# Which of the films with (001) faces has the wanted ionisation energy?

Which crystal has an ionisation energy of 4.896 eV, within 0.200 eV? There are 11 films with (001) faces to choose from. We calculate the ionisation energy for one at a time, with PBE+D3(BJ) in VASP. The atomic positions and cells had already been relaxed with PBEsol. From earlier calculations, each candidate has a known band gap. The table gives them.

| candidate | crystal structure | film | band gap (eV) |
|---|---|---|---|
| Ca3AsN(001) | Pnma | 13.3 Å | 0.5 |
| Ge(001) | diamond | 8.5 Å, H-capped | 1.2 |
| Na3PS4(001) | I-43m | 13.8 Å | 2.4 |
| SiGeO4(001) | C2 | 6.3 Å | 2.9 |
| Na3AlP2(001) | Ibam | 4.5 Å | 0.7 |
| SiO2(001) | P4_32_12 | 7.0 Å | 3.5 |
| SnO2(001) | rutile | 4.8 Å | 0.5 |
| KCl(001) | rock salt | 18.7 Å | 5.1 |
| ZnO(001) | rock salt | 6.4 Å | 0.8 |
| SiGeSn(001) | C2/m | 16.0 Å, H-capped | 0.6 |
| KAgSiO3(001) | C2/c | 10.0 Å | 2.2 |

Among films with (001) faces, a larger band gap mostly goes with a higher ionisation energy. This is known from earlier results, and it guides our choice.

The first candidate is SiGeO4(001). Its ionisation energy comes out as 8.068 eV. The value is above the target. The next candidate should have a smaller band gap. We take Ca3AsN(001), whose band gap is 0.5 eV. The result is 1.998 eV. Draw a straight line through the last two points. It meets the target near a band gap of 1.6 eV. The closest remaining candidate is Ge(001) (1.2 eV). The result is 4.809 eV. This is the crystal sought. We found it after three runs.